# Finding the share of In replaced by Al at which GaIn3Sb2As2 (Pmm2) reaches a target Poisson's ratio

Which share of In replaced by Al gives GaIn3Sb2As2 (Pmm2) a Poisson's ratio of 0.266, within 0.003? Runs with PET-MAD-S 1.6 in UPET 0.3.1 are carried out until this is settled. Calculations can be carried out only at the following settings: 0, 33.3, 66.7 and 100 %.

The run at 66.7 % serves as a starting point and gives 0.273.

This lies above the target. A second run at 0 % is needed to establish the direction, and it gives 0.288.

According to a straight line through the last two points, the target lies at roughly 98 %. At 100 %, the nearest available setting, the value is 0.260.

The search ends without a setting that meets the tolerance. Between the neighbouring settings 66.7 % and 100 % the result passes the target of 0.266, yet both results lie outside the tolerance. The best available is 100 %, which gives 0.260, and a straight-line estimate puts the target at about 85 %.

All of the runs discussed so far are collected in the following table, in the order of execution.

| share replaced (%) | Poisson's ratio |
|---|---|
| 66.7 | 0.273 |
| 0 | 0.288 |
| 100 | 0.260 |